## Target elastic constant C33 in crystals of space group P4/mmm

The question is which of 12 crystals of space group P4/mmm has an elastic constant C33 of 388.82 GPa, within 10.00 GPa. The elastic constant C33 is calculated with PET-OMAD-S in UPET, one candidate after the other. For each candidate, the volume per atom is known from earlier calculations. The table shows these values.

```
candidate  volume per atom (Å³)
ZnRu2Si                   12.69
TaCu                      14.50
CsSnI2Br                  43.19
Cs2AgBiI6                 43.76
SrAgO2                    14.50
InPt5P                    15.51
Al7Sn                     17.51
Zn3SnTe4                  24.77
AlCuAg2                   14.84
TiTa2Al                   16.77
LiBi                      23.09
TiAlN2                     8.98
```

In earlier results for crystals of space group P4/mmm, the volume per atom and the elastic constant C33 mostly move in opposite directions. A larger volume per atom points to a lower elastic constant C33. This guides the search.

1. We start with TiTa2Al. It gives 218.85 GPa.
2. This falls short. The next candidate, TiAlN2, has a smaller volume per atom of 8.98 Å³. Its result is 390.98 GPa.

This crystal meets the target of 388.82 GPa. The search ends here.